Target: a shortest interatomic distance of 1.869 Å for TiO2 (rutile), within 0.003 Å. To get there, the pressure is changed and each run is calculated in the unnamed plane-wave code with LDA. The available settings are 0, 0.9, 2.1 and 30 GPa, and no others can be run.

Run 1, at 0 GPa, yields 1.928 Å.

So far the value is too high. Known from physics: pressure usually brings the atoms closer together. Next run uses 2.1 GPa and gives 1.925 Å.

Continuing past the last setting, 30 GPa is tried and yields 1.868 Å.

Close enough to 1.869 Å. Stopped after three runs.